## Searching crystals that contain phosphorus for a chosen mean nearest-neighbour distance

We look for the crystal among 15 crystals that contain phosphorus whose mean nearest-neighbour distance is 2.8061 Å, within 0.0200 Å, and calculate the mean nearest-neighbour distance of one candidate at a time with PET-OMAD-S in UPET.

The table below lists the mean atomic mass of each candidate, which is already known.

| candidate | mean atomic mass (u) |
|---|---|
| GaInP2 (C2/m) | 61.62 |
| ZnPbAsP (I2_12_12_1) | 94.62 |
| CaMg2PN (P4/mmm) | 26.73 |
| AlGa3SbP3 (R3m) | 56.35 |
| Mg2AsP7 (P1) | 34.04 |
| Li4PC2N3 (Amm2) | 12.48 |
| Al7SbAs5P (R3m) | 51.16 |
| Ag6AsPSe8 (Pm) | 86.56 |
| ScAlGaBP4 (P1) | 34.55 |
| InP (wurtzite) | 72.90 |
| Al2In2SbAs2P (Amm2) | 73.27 |
| In2SbP (R-3m) | 95.59 |
| Li3Ag3AsP (P3m1) | 56.29 |
| Al2Ga3P5 (Imm2) | 41.80 |
| Nb2Cd3Sb2P2 (Cmm2) | 92.06 |

The search draws on a trend among crystals that contain phosphorus: in earlier results, those with a higher mean atomic mass mostly show a larger mean nearest-neighbour distance.

The search starts with Al2Ga3P5, whose mean nearest-neighbour distance comes out at 2.3580 Å. The result falls short of the target. We turn to a crystal with a higher mean atomic mass, Ag6AsPSe8 with 86.56 u, and obtain 2.4068 Å. To raise the result, the next candidate is In2SbP, whose mean atomic mass of 95.59 u is higher. It gives 2.8099 Å. This crystal is the one the search looks for, so the search ends.